Which of 14 crystals that contain copper has an elastic constant C12 of 48.30 GPa, to within 4.00 GPa? To answer this, the elastic constant C12 is calculated candidate by candidate with PET-OMAD-S, using UPET 0.3.1. For each candidate, the volume per atom is already known from previous calculations, as the table shows.

| candidate | volume per atom (Å³) |
|---|---|
| CuAsS2 (P3m1) | 17.661 |
| CuRh3 (P-6m2) | 13.074 |
| CsCuICl (P4/mmm) | 37.716 |
| Na2LiCuSe2 (P-6m2) | 19.719 |
| NbCu3Te4 (P-43m) | 25.306 |
| Cu2HgI4 (P-42m) | 32.219 |
| AlCu2Ag2 (I4mm) | 14.108 |
| Al2NiCu (P4/mmm) | 12.263 |
| GaCuSe2 (I-42d) | 21.484 |
| Li2CuP (P6_3/mmc) | 13.120 |
| CaCu2SiTe4 (I-42m) | 28.703 |
| Al6Cu2Ru (I4/mmm) | 15.993 |
| Al2CuPt (P-6m2) | 14.159 |
| AlCu (CsCl type) | 12.905 |

Earlier results for crystals that contain copper show that those with a larger volume per atom mostly have a lower elastic constant C12, and this guides the choice of the next candidate.

We begin with NbCu3Te4, and the calculation gives 21.27 GPa.

Since the result lies below the target, we turn to a crystal with a smaller volume per atom, namely Na2LiCuSe2 at 19.719 Å³. It gives 38.52 GPa.

From the last two results on a straight line, the target lies at about 16.551 Å³ in volume per atom. The run on Al6Cu2Ru (15.993 Å³) gives 78.58 GPa.

By a straight line through the last two results, the target lies near a volume per atom of 18.809 Å³. CuAsS2 comes closest among the rest (17.661 Å³) and gives 69.40 GPa.

The search ends here without a match. Judging from the results so far and the rule that guided the selection, the sought crystal should have a volume per atom between 17.661 Å³ and 19.719 Å³, yet none of the untried candidates falls within that interval. The closest result was that of Na2LiCuSe2, with 38.52 GPa.